# Setting the density of AlGa4SbAs4 (Cm) by variation of share of As replaced by P

The share of As replaced by P giving a density of 4.33 g/cm³ ± 0.04 g/cm³ for AlGa4SbAs4 (Cm) is sought. Runs are made with SevenNet-l3i5 in SevenNet 0.13.0. Runs are possible only at the following settings: 0, 25, 50, 75 and 100 %.

The first run is made at 100 %. Result: 4.09 g/cm³. The first run was made at an end of the available range and gave a value that was too low, so only settings on one side remain. 75 % was run next and gave 4.31 g/cm³. The result lies within the tolerance of the target, so the search was ended after two runs.